This protocol describes a search for the biaxial strain in the (001) plane at which the density of CoAgAu2 (Pmm2) equals 14.870 g/cm³ within 0.009 g/cm³. All runs use EAM in LAMMPS 22 Jul 2025. For this question, only the settings 0, +0.5, +1 and +1.5 % are open to us in the runs.

At +1.5 %, the first calculation gives 14.813 g/cm³. Known from physics: stretching a crystal usually lowers its density. With the current value too low, the search moves to +1 % and obtains 14.876 g/cm³. This is within tolerance. The answer is +1 %, where the value is 14.876 g/cm³ (target 14.870 g/cm³, two runs in total).